The task: find, among 12 crystals of space group P3m1, a crystal whose basal-plane Drude plasma energy equals 5.4 eV to within 0.1 eV. PBE calculations in VASP handle one candidate at a time. We start from the Fermi velocity of the candidates, which earlier calculations provide and the following table shows.

| candidate | mean Fermi velocity (×10⁵ m/s) |
|---|---|
| NiAuSnBi | 7.1 |
| Co2NiIr | 2.6 |
| FeNiPt | 3.9 |
| TaWGe | 4.6 |
| NbWCN | 3.8 |
| AlPtIr | 7.1 |
| TaWC | 6.6 |
| NbSiC2 | 2.9 |
| Ti2AlCu | 2.6 |
| CoCuSnBi | 4.6 |
| FeCo2Ni | 3.1 |
| Hf2AlCu | 3.3 |

To choose candidates, we use a trend from earlier results: among crystals of space group P3m1, a higher Fermi velocity mostly comes with a higher basal-plane Drude plasma energy.

Hf2AlCu comes first. Its basal-plane Drude plasma energy is 3.8 eV. We need a higher Fermi velocity and take TaWGe, with 4.6 ×10⁵ m/s. It returns 4.4 eV. Fitting a straight line to the last two results places the target at a Fermi velocity of about 6.8 ×10⁵ m/s. TaWC, at 6.6 ×10⁵ m/s, is the closest of those left, and its result is 5.4 eV. With this the target 5.4 eV is reached, and this crystal is our answer. The search uses three runs.